The question is which share of Zn replaced by Cd brings the lattice parameter a of Zn2SeS (Pmn2_1) to 3.912 Å, within 0.010 Å. Each run uses Stillinger-Weber in LAMMPS 22 Jul 2025. The search is limited to runs at 0, 25, 50, 75 and 100 %.

At 100 %, the result is 4.201 Å. The first run used the extreme setting and gave a value that is too high, so only settings on one side remain. The next is 75 %, which gives 4.131 Å. Right direction, too short a step. The next run, at 25 %, gives 4.001 Å. Going further in the same direction, to 0 %, gives 3.915 Å. This is within tolerance of the target, 3.912 Å, and the search ends after four runs.